Ba2SiO4 (Pnma): setting the mean nearest-neighbour distance by pressure

The question is which pressure brings the mean nearest-neighbour distance of Ba2SiO4 (Pnma) to 1.926 Å, within 0.001 Å. Calculations with PBEsol in Quantum ESPRESSO answer it. The set of possible settings is limited to 0, 2, 4 and 8 GPa.

Run one is at 0 GPa. It gives 1.930 Å.

So far the result is too high. Since pressure usually brings the atoms closer together, the next setting is 2 GPa. It gave 1.926 Å. The result lies within the tolerance. No further runs are needed.